## Finding the biaxial strain in the (001) plane that gives AlP (zinc blende) a chosen band gap

Target: a band gap of 1.629 eV ± 0.010 eV for AlP (zinc blende). Setting varied: biaxial strain in the (001) plane. Method: PBE, run in ABINIT. Only the settings 0, +0.75, +1.5 and +2.25 % are available for runs.

The first run, at +2.25 %, gives 1.394 eV. The value from the first run, taken at an end of the range, is too low. This leaves the settings on one side only, and +1.5 % comes next, giving 1.468 eV. A straight line through the last two runs reaches the target at about -0.13 %. The nearest available setting is 0 %, which gives 1.625 eV. This lies within the tolerance of the target, so no further run is needed. Total: three runs.